# Finding the biaxial strain in the (100) plane that gives InB2N3 (Cmc2_1) a chosen strain normal to the plane

Calculations with PBEsol in the unnamed plane-wave code are used to find the biaxial strain in the (100) plane at which the strain normal to the plane of InB2N3 (Cmc2_1) comes to -0.265 %, within 0.060 %. Calculations can be run only at the settings -1.5, -0.75, +0.75 and +1.5 %, so the answer has to be taken from among these values.

At -0.75 %, the first run yields 0.303 %. It is known that a crystal that is stretched in a plane usually gets thinner across it. As the value obtained so far is too high, the search moves to +1.5 %, and the result there is -0.535 %. The last two results, joined by a straight line, reach the target at about +0.78 %. A run at +0.75 %, the nearest setting, gives -0.277 %. This is within the tolerance of the target, so the search ends after three runs.

All runs from the preceding steps appear in the table below, kept in the order in which they were made.

| strain (%) | normal strain (%) |
|---|---|
| -0.75 | 0.303 |
| 1.5 | -0.535 |
| 0.75 | -0.277 |